**Target bulk modulus in crystals that contain magnesium**

The question is which of 8 crystals that contain magnesium reaches a bulk modulus of 41.2 GPa, with a tolerance of 0.6 GPa. Candidates are calculated individually with r2SCAN+rVV10 in VASP 6.6.1.

The following values of the volume per atom come from earlier calculations on the candidates.

```
candidate,structure,volume per atom (Å³)
MgAu,CsCl type,17.260
Lu2MgAl,Heusler,22.839
MgCdHgTe3,P3m1,34.362
Lu2MgIn,Heusler,24.424
MgSnTe2,P4/mmm,29.136
MgCdHgSe3,P3m1,27.901
MgCdHgS3,P3m1,24.424
MgH2O2,P-3m1,7.733
```

The candidates are crystals that contain magnesium. For such crystals that contain magnesium, earlier results link a larger volume per atom with a lower bulk modulus in most cases. The choice relies on this link.

The first calculation, for Lu2MgAl, yields a bulk modulus of 63.5 GPa. Above target. Next is MgCdHgTe3, chosen for its larger volume per atom (34.362 Å³), with the result 41.3 GPa. The value falls inside the tolerance. This is the crystal the search was for.